Finding the share of Ba replaced by Pb that gives BaCuTe2 (P4/nmm) a chosen volume per atom

This example asks at which share of Ba replaced by Pb the volume per atom of BaCuTe2 (P4/nmm) equals 28.33 Å³, to within 0.09 Å³. We answer it by calculations in the unnamed code with PBEsol. Calculations are available only at the following settings: 0, 25, 50, 75 and 100 %.

Our starting point is 100 %, which gives 27.63 Å³. Since the first run already sat at one end of the range of settings and its value was too low, the remaining candidates all lie on one side of it. Of these, 50 % comes next, and it gives 28.75 Å³. From a straight line through the two most recent results, the target lies at about 69 %. So the next run is at 75 %, the nearest available setting. It gives 28.29 Å³. The search therefore ends after three runs, since the result is within the tolerance.